Screening crystals of space group Cm by minimum direct gap

The aim is to find, among 11 crystals of space group Cm, a crystal whose minimum direct gap is 2.7 eV within 0.1 eV. We calculate one candidate after another, using PBE+D3 in CP2K.

From earlier calculations, the mean nearest-neighbour distance of each candidate is already known, and the table below lists these values.

```
candidate    mean nearest-neighbour distance (Å)
Bi6Te4Se3S2                               2.9690
AlGaInAs3                                 2.4982
AlGa2InO6                                 1.8973
MgZn3Se4                                  2.4720
Zn3CdHg2Te6                               2.7097
AlGaInSb3                                 2.7077
MgZn3Te4                                  2.6732
Cd4B3SbO10                                1.6681
Cs4As3Cl3                                 3.0960
Cd2SbPS6                                  2.3148
GaInO3                                    1.9779
```

To choose the next candidate, we rely on a trend seen in earlier results for crystals of space group Cm: a larger mean nearest-neighbour distance mostly comes with a smaller minimum direct gap. For the first candidate, MgZn3Te4, the calculation gives 1.2 eV. Too low, so we move to a smaller mean nearest-neighbour distance and try AlGa2InO6 (1.8973 Å). Its result is 1.8 eV. The result is below the target, so we pick a crystal with a smaller mean nearest-neighbour distance. Cd4B3SbO10, at 1.6681 Å, gives 2.7 eV. Its value matches the target of 2.7 eV within the tolerance, so this is the crystal the search was meant to find.